**A beginner's guide to choosing among crystals of 5 elements by band gap**

Which of 13 crystals of 5 elements has a band gap of 2.19 eV, within 0.08 eV? We calculate the band gap with optB86b-vdW in VASP, one candidate at a time. The geometry of each crystal comes from an earlier relaxation with PBEsol, a separate method.

Here is the mean atomic mass of each candidate, known before the search begins.

| candidate | mean atomic mass (u) |
|---|---|
| Sr4Sc2TaNbO12 (I4/mmm) | 45 |
| ZnHgSiSe2S2 (P-4) | 74 |
| Ta2FeRuPb4O12 (I4/mmm) | 77 |
| MnFe5Co2NiPt (Pm) | 71 |
| LaYScBiO6 (Pm) | 58 |
| Ti2NbVPdSi3 (Pmm2) | 54 |
| Ti2NbVPdSi3 (Pmmm) | 54 |
| LaScAlBiO6 (Pm) | 52 |
| Na2NbAg4BiTe8 (Amm2) | 113 |
| LaScTiBiO6 (Pm) | 54 |
| Na3MnAsCO7 (P2_1/m) | 25 |
| LiZnPTe2Se2 (C2) | 74 |
| KNaTaNbO6 (R3m) | 43 |

Earlier results tell us something helpful about crystals of 5 elements: those with a higher mean atomic mass mostly have a smaller band gap. We let this guide the search. Our first calculation is for Ti2NbVPdSi3 (Pmmm), with a result of 0.00 eV. Too low. The next candidate should have a lower mean atomic mass, so we take KNaTaNbO6, at 43 u, and get 2.21 eV. We are now close enough to the target of 2.19 eV, and this crystal is the one we wanted.